I am looking for the biaxial strain in the (001) plane at which the density of Si2Ge (Imm2) comes to 3.45 g/cm³ (within 0.01 g/cm³), using Tersoff in LAMMPS. My runs are restricted to -0.8, 0, +0.8 and +1.6 %.

At 0 % I get 3.42 g/cm³. The value so far was too low. Since stretching a crystal usually lowers its density, I moved to -0.8 %, on the side this points to, and obtained 3.45 g/cm³. Since this is within the tolerance, no further runs were needed.